Exercise: which of 12 crystals that contain magnesium has a formation energy of −0.63 eV/atom, within 0.09 eV/atom? The formation energy is calculated with PBE+D3(BJ) in VASP, one candidate at a time.

Below, volume per atom for each candidate, taken from earlier calculations.

| candidate | volume per atom (Å³) |
|---|---|
| MgCdCl4 (C2/m) | 23.56 |
| MgAgF3 (cubic perovskite) | 12.23 |
| CaMgBr2Cl2 (Cm) | 27.01 |
| MgSiO3 (C2/c) | 10.82 |
| MgZnBr4 (C2/m) | 25.79 |
| NaMgP (P6_3mc) | 23.62 |
| MgO (rock salt) | 9.27 |
| MgPbSe2 (P-6m2) | 32.66 |
| MgCdSnO3 (P4mm) | 14.12 |
| MgCdSeS (P3m1) | 25.33 |
| MgAl2Se2S2 (R-3m) | 22.07 |
| Mg4I5Br3 (Cm) | 31.10 |

Earlier results for crystals that contain magnesium show that a larger volume per atom mostly goes with a higher formation energy. This guides the choice.

Candidate 1 is MgO, which gives −2.87 eV/atom.

To bring the value up, we choose a larger volume per atom. Mg4I5Br3 has 31.10 Å³ and gives −1.49 eV/atom.

The result is below the target, so we move to a larger volume per atom and take MgPbSe2, at 32.66 Å³. Result: −0.60 eV/atom.

Its value matches −0.63 eV/atom within the tolerance, so this is the crystal looked for.